Calculations with PET-OMat-S in UPET 0.3.1 are used to find the strain along [100] under uniaxial stress at which the volume per atom of TaTlS3 (Pnma) equals 24.726 Å³ to within 0.010 Å³. The available settings are limited to 0, +0.75, +1.5 and +2.25 %, and no runs are possible in between.

Starting at 0 %, the result is 24.614 Å³. Status: the value is too low. It is known that stretching a crystal usually gives it more volume. Setting +1.5 % lies on the side this indicates, and its result is 24.766 Å³. Runs at 0 % and +1.5 % lie on either side of the target. At +0.75 %, in between, the value is 24.700 Å³. Outcome: no setting found. The results for the neighbouring settings +0.75 % and +1.5 % enclose the target, 24.726 Å³, but each lies outside the tolerance. Of the two, +0.75 % comes closest with 24.700 Å³, and interpolating linearly gives the target at roughly +1.05 %.